Our task is to find the biaxial strain in the (001) plane that brings the strain normal to the plane of Mg2Pb (antifluorite) to -1.10 %, within 0.10 %. Each trial is a calculation with PBEsol, run in SIESTA 5.4.2. Only a fixed set of settings can be run: -1.5, -0.75, +0.75 and +1.5 %.

The first run, at +0.75 %, gives -0.51 %. Here the result is too high. Since a crystal that is stretched in a plane usually gets thinner across it, we can tell where to look rather than guess. The next run uses +1.5 %, and it yields -1.17 %. At +1.5 % we obtain -1.17 %, and the target is met. In total the search took two runs. An interpolation between the runs puts the exact value of -1.10 % at about +1.420 %.